Using LDA in GPAW, we searched for the strain along [001] under uniaxial stress giving a volume per atom of 18.93 Å³ for CoBiS3 (P4mm), to within 0.01 Å³. The available runs covered -2, -1, 0, +1 and +2 % and no other settings.

Starting at 0 %, we obtained 18.86 Å³.
Because stretching a crystal usually gives it more volume, and the value so far was too low, we moved to +1 %. It gave 18.89 Å³.
From a straight line through the last two points, the target lay at about +2.3 %. The run at +2 %, the nearest setting, gave 18.93 Å³.
This met the target of 18.93 Å³ within the tolerance after three runs in total.